Which of 14 crystals that contain sulfur has a volume per atom of 19.3 Å³, within 0.5 Å³? We calculate the volume per atom with r2SCAN in VASP, one candidate after another.

The mean atomic mass of each candidate is already known and appears in the following table.

| candidate | structure | mean atomic mass (u) |
|---|---|---|
| GaTlTeS | Fmmm | 108 |
| MgAl4CdS8 | F-43m | 36 |
| LiSbS2 | P3m1 | 48 |
| MgHg2S3 | P3m1 | 87 |
| Mg5Se2S3 | I-4m2 | 38 |
| Ba2MgSO6 | Fm-3m | 43 |
| AlAuS2 | R-3m | 72 |
| MgZn5Se3S3 | P3m1 | 57 |
| CuAgS | Cmcm | 68 |
| La3AgSiS7 | P6_3 | 65 |
| Al2Se2S | Cm | 49 |
| Ba3SeS2 | P-3m1 | 93 |
| Pb5Te2S3 | I4/mmm | 139 |
| CuAgHgPbS4 | I-4 | 88 |

The choice follows a trend from earlier results for crystals that contain sulfur: where the mean atomic mass is higher, the volume per atom is mostly larger as well. The first candidate is Al2Se2S, and its volume per atom comes out as 24.1 Å³. To bring the result down, we take a crystal with a lower mean atomic mass, namely MgAl4CdS8 at 36 u. Its result is 19.1 Å³. With this value within the tolerance, the search has found its crystal after two runs.